For TaNb2C3 (Immm), the biaxial strain in the (001) plane giving a strain normal to the plane of −0.64 % within 0.10 % is sought through PW91 calculations in SIESTA. Within this study, simulations are restricted to -2, -1, +1 and +2 %.

A first calculation at −2 % returns 1.35 %. Physical reasoning sets the next step: a crystal that is stretched in a plane usually gets thinner across it. As the value is too high, the search continues at +1 % and obtains −0.63 %. Since this matches the target of −0.64 % within the tolerance, no further runs are needed.